**Searching crystals of three elements for a target minimum direct gap**

In this example we search 10 crystals of three elements for a minimum direct gap of 2.107 eV, allowing 0.090 eV, and we calculate the minimum direct gap of one candidate at a time with PBE+D3(BJ) in CP2K. The crystal structures used here had been relaxed beforehand with r2SCAN.

For each candidate the mean atomic mass is already known, as the following table shows.

\begin{tabular}{lr}
\hline
candidate & mean atomic mass (u) \\
\hline
Si11GeN16 (P1) & 21.6 \\
Al2In3Sb5 (C2) & 100.7 \\
Ge5SnN8 (R-3m) & 42.4 \\
SiGe5N8 (Pm) & 35.9 \\
K2PbBr6 (P4/mnc) & 85.0 \\
Ga3PN2 (Imm2) & 44.7 \\
CsCu2Br3 (Cmcm) & 83.3 \\
RbLiSe (half-Heusler) & 57.1 \\
K5LiS3 (P-62m) & 33.2 \\
LiInTe2 (I-42d) & 94.2 \\
\hline
\end{tabular}

For crystals of three elements, earlier results suggest that the mean atomic mass and the minimum direct gap tend to move in opposite directions: a higher mean atomic mass mostly comes with a smaller minimum direct gap. This helps us choose among the candidates.

Beginning with Al2In3Sb5, we find a minimum direct gap of 0.353 eV. As the last result is too low, we pick RbLiSe, whose mean atomic mass of 57.1 u is lower, and find 2.114 eV. The result lies close enough to the target of 2.107 eV, and this crystal is therefore the one sought.